Which of 12 films that contain barium has an ionisation energy of 4.411 eV, within 0.100 eV? The ionisation energy is calculated for one candidate at a time with PBEsol in Quantum ESPRESSO.

Known values of band gap, from earlier calculations, are collected in the table below for all candidates.

```
candidate	crystal structure	film	band gap (eV)
BaSrTiO4(100)	I4mm	5.9 Å	1.78
BaZrS3(100)	Pnma	14.2 Å	1.15
BaTiNi2Sb2(11-20)	R3m	4.3 Å	0.38
BaNaP(10-10)	P-62m	13.6 Å	0.61
Ba2MgSO6(110)	Fm-3m	5.5 Å	1.44
Ba2LaTaO6(010)	C2/m	12.1 Å	2.52
Ba2LaSbO6(010)	C2/m	12.1 Å	2.21
BaSrNF(11-20)	R3m	7.7 Å	0.72
BaPbH6(11-20)	R-3m	3.6 Å	0.89
BaAlAgH6(110)	F-43m	5.4 Å	1.80
BaH2(010)	Pnma	4.1 Å	2.59
Ba2ZnO3(001)	C2/c	6.2 Å	2.20
```

Earlier results for films that contain barium show that those with a larger band gap mostly also have a higher ionisation energy. This guides the choice of candidates.

For Ba2MgSO6(110), the first candidate, the result is 4.755 eV. The next candidate, BaZrS3(100), has a smaller band gap (1.15 eV), as the last result was too high. It gives 5.961 eV. With BaZrS3(100), the result moved away from the target, so factors other than the band gap play a part. The search goes on. For BaNaP(10-10), chosen for its smaller band gap of 0.61 eV after a result that was too high, the calculation gives 2.403 eV. The last two results, joined by a straight line, point to a band gap of about 0.91 eV. Taking BaPbH6(11-20) (0.89 eV), the closest remaining, gives 4.451 eV. With this crystal found, the search is complete after four runs.